The aim here is to find at which biaxial strain in the (0001) plane the effective electron mass of Cs4Au6S5 (P31m) comes to 0.78 mₑ, within 0.02 mₑ. I answer this with PBEsol calculations in VASP. Calculations can be carried out only at the following settings: 0, +1.5, +3 and +4.5 %.

The first run, at 0 %, gave 0.67 mₑ. My first run, at an end of the range of settings, fell short of the target. With every remaining setting on one side of it, I continued with +3 % and obtained 0.82 mₑ.

From a linear estimate through the last two points, the target should lie at roughly +2.2 %. I chose +1.5 % as the nearest available setting, which gave 0.72 mₑ. No available setting reached the target. The neighbouring settings +1.5 % and +3 % gave results on either side of 0.78 mₑ, but neither fell within the tolerance. The closer of the two was +3 %, with 0.82 mₑ, and a linear interpolation between them places the target at about +2.4 %.